Search among crystals of space group P3m1 for a crystal with a set minimum direct gap

The question addressed is which of 11 crystals of space group P3m1 has a minimum direct gap of 0.90 eV, within 0.03 eV. The minimum direct gap is calculated one candidate at a time with PBEsol in GPAW 26.7.0. The structures used here had been relaxed beforehand with PBE. The mean atomic mass of each candidate is already known and is listed below.

```
candidate    mean atomic mass (u)
Y3Sc2InN6                   46.29
ZnPb2SeS2                  103.81
Sc2CS                       33.50
CsAu3SbCl                  146.84
B2SbP                       43.59
MgZn3Te4                    91.36
Zn3SnO4                     47.36
Zn3HgS4                     65.62
MgZnTe2                     86.22
Ti3CO8                      23.63
MgCd3Te2Se2                 96.83
```

Among crystals of space group P3m1, a higher mean atomic mass has mostly been found together with a smaller minimum direct gap in earlier results. The choice of the next candidate is guided by this. A first calculation was made for MgZn3Te4, giving 1.10 eV. The last result lies above the target, which points to a crystal with a higher mean atomic mass. ZnPb2SeS2, at 103.81 u, produces 0.88 eV. This is the crystal that was looked for, and no further candidates are examined. In total, two runs were required.